Matching a target minimum direct gap within crystals that contain gallium

Using PBEsol in Quantum ESPRESSO, we compute the minimum direct gap of 11 crystals that contain gallium one by one until a candidate reaches 0.889 eV within 0.100 eV. We list the volume per atom of all candidates, taken from earlier calculations, in the table below.

| candidate | structure | volume per atom (Å³) |
|---|---|---|
| MgAlGaO4 | Imma | 10.0 |
| Al3GaB2N6 | P31m | 8.9 |
| GaInBP3 | P3m1 | 18.8 |
| AlGaInN3 | Cc | 12.2 |
| YAlGa2N4 | P-42m | 12.6 |
| Al2Ga3InAs6 | P3m1 | 23.6 |
| YSc2GaN4 | I4/mmm | 11.7 |
| TiGaAu | half-Heusler | 18.2 |
| ScAlGa2Se6 | R3 | 21.7 |
| AlGa3AsP3 | Cm | 20.8 |
| TiZnGaIr | F-43m | 14.1 |

The choice of candidates follows a trend seen in earlier results for crystals that contain gallium. In these, a larger volume per atom usually comes with a smaller minimum direct gap.

The first candidate is Al3GaB2N6, whose minimum direct gap comes out at 3.848 eV. To bring the value down, we move to AlGa3AsP3, which has a larger volume per atom (20.8 Å³). Its result is 1.449 eV. A straight line through the last two results puts the target at a volume per atom of about 23.6 Å³. Of the remaining candidates, Al2Ga3InAs6 comes closest (23.6 Å³) and gives 0.184 eV. From a straight line through the two most recent results, the target corresponds to a volume per atom of about 22.0 Å³. The closest remaining crystal is ScAlGa2Se6 (21.7 Å³), with a result of 0.843 eV. This crystal fulfils the criterion, which concludes the search.